Our question is simple to state: what strain along [0001] under uniaxial stress brings the minimum direct gap of CrSi2 (P6_422) to 0.478 eV, to within 0.005 eV? Calculations with LDA in SIESTA will tell us. Runs are available at -2.4, -1.2, 0, +1.2 and +2.4 % and at no other settings.

The first run, at 0 %, gives 0.504 eV.

The value is above the target, but a single run does not show the direction. A second run at +1.2 % gives 0.533 eV.

A linear estimate from the last two runs points to about −1.1 %. The nearest setting available is −1.2 %, and there the result is 0.479 eV.

That result is close enough to 0.478 eV, and we can stop.